**Adjustment of thickness of a hydrogen-capped film with (0001) faces to obtain a given electron affinity in Si (P6_3/mmc)**

This section determines the thickness of a hydrogen-capped film with (0001) faces at which the electron affinity of Si (P6_3/mmc) reaches 3.88 eV, within 0.01 eV. The question is answered by calculations with PBE in GPAW 26.7.0. For this purpose, computations are limited to the values 9.5, 12.7, 15.9 and 19.1 Å.

The search begins at 15.9 Å, where the result is 3.85 eV. As the value is too low and the direction of change is not yet known, a second run at 12.7 Å is performed, with a result of 3.81 eV. The last step went in the wrong direction. The next run is therefore made at 19.1 Å, on the other side, and gives 3.88 eV. This agrees with the target within the tolerance, so no further calculation is required.